Goal: a mean nearest-neighbour distance of 2.50 Å for W2MoSe2S4 (single layer), within 0.01 Å, by tuning the share of S replaced by Te. Calculations: revTPSS in VASP 6.6.1. Runs are possible at 0, 25, 50, 75 and 100 % and at no other setting.

Run 1 at 0 %: 2.43 Å.

My starting point was already at the end of the range, and the result there was too low. That leaves only one direction to go, so the next run was 25 %, which gave 2.46 Å.

The last two runs, joined by a straight line, point to about 58 %. The closest I can take is 50 %, which gives 2.50 Å.

Close enough to 2.50 Å. Search done.